**Adjusting the biaxial strain in the (001) plane to obtain a target volume per atom for Sc3Al3Ga2P8 (Cmm2)**

Calculations with r2SCAN in VASP 6.6.1 were used to establish the biaxial strain in the (001) plane at which Sc3Al3Ga2P8 (Cmm2) attained a volume per atom of 22.754 Å³, with a tolerance of 0.030 Å³. The grid of settings comprised -1.6, -0.8, 0, +0.8 and +1.6 % only.

The search began at 0 %, where the value was 22.479 Å³. Because stretching a crystal usually gives it more volume, and the result up to that point was too low, +0.8 % was chosen next. It gave 22.628 Å³. The straight line through the previous two runs crossed the target at about +1.48 %. At +1.6 %, the setting nearest to this, the value was 22.772 Å³. This agreed with the target of 22.754 Å³ within the tolerance, and no more runs were needed after three runs.